The question was what biaxial strain in the (100) plane brings the density of W2MoO9 (Cmmm) to 5.45 g/cm³, give or take 0.03 g/cm³. I searched for the answer with PBEsol in VASP. Runs are possible only at -3, -1.5, 0, +1.5 and +3 %.

The first calculation was at −3 %. It came out at 5.89 g/cm³. The value so far was too high. Since stretching a crystal usually lowers its density, I knew which side to go to, and the next run at 0 % gave 5.60 g/cm³. The last two runs, joined by a straight line, point to about +1.6 %. I went with +1.5 %, the closest I could do, which gave 5.46 g/cm³. This is close enough to 5.45 g/cm³, and the search ended with that run.